This part of the data set looks for a crystal among 13 crystals that contain silver whose Fermi velocity is 6.7 ×10⁵ m/s, to within 0.3 ×10⁵ m/s. Candidates are calculated one after the other with PBE in GPAW 26.7.0.

For each candidate, the mean nearest-neighbour distance is already available from earlier calculations and is collected in the table that follows.

\begin{tabular}{lr}
\hline
candidate & mean nearest-neighbour distance (Å) \\
\hline
Al2CuAg (P3m1) & 2.668 \\
AlAgTe2 (R-3m) & 2.886 \\
Ag2AuBi (F-43m) & 3.023 \\
CoAg3 (P-6m2) & 2.766 \\
TaAgW2 (Cmm2) & 2.745 \\
MgAg3 (Cu3Au type) & 2.942 \\
YAg (CsCl type) & 3.153 \\
AlAg (NiAs type) & 2.812 \\
TaAgIr2 (Heusler) & 2.748 \\
LiAg2 (P-3m1) & 2.780 \\
CoAg (R-3m) & 2.711 \\
TaAlAgRu (F-43m) & 2.750 \\
CuAgPd2 (Heusler) & 2.706 \\
\hline
\end{tabular}

Earlier results for crystals that contain silver show that those with a larger mean nearest-neighbour distance mostly have a higher Fermi velocity, and this guided the choice of candidates.

1. Calculating CuAgPd2 first yields a Fermi velocity of 3.2 ×10⁵ m/s.
2. That result is too low, so the next candidate is a crystal with a larger mean nearest-neighbour distance: AlAgTe2, whose mean nearest-neighbour distance is 2.886 Å. It gives 5.2 ×10⁵ m/s.
3. From a straight line through the previous two points, the target should correspond to a mean nearest-neighbour distance of about 3.021 Å. The candidate nearest to this is Ag2AuBi, with 3.023 Å, which gives 6.9 ×10⁵ m/s.

That result matches the target of 6.7 ×10⁵ m/s, so this crystal is the one that was sought.